Task: among 12 crystals with the rock-salt structure, find one with a mean nearest-neighbour distance of 2.7159 Å (tolerance 0.0300 Å). Method: PBE+D2, in Quantum ESPRESSO 7.5, one candidate per run. Each candidate, with its mean atomic mass, which is already known:

```
candidate  mean atomic mass (u)
NaCl                      29.22
MgTe                      75.95
AlN                       20.49
MgSe                      51.64
MoN                       54.98
FeS                       43.95
NiS                       45.38
ZrN                       52.62
TiN                       30.94
MgO                       20.15
CdS                       72.23
CuI                       95.22
```

For crystals with the rock-salt structure, earlier results indicate that mean atomic mass and mean nearest-neighbour distance mostly rise together: a higher mean atomic mass usually means a larger mean nearest-neighbour distance. The next candidate is picked on this basis.

The first candidate is TiN. Its mean nearest-neighbour distance: 2.1201 Å.

The result falls short of the target. Next: CdS, whose mean atomic mass is higher (72.23 u). Result: 2.6918 Å.

This meets the target of 2.7159 Å, so the search ends with this crystal.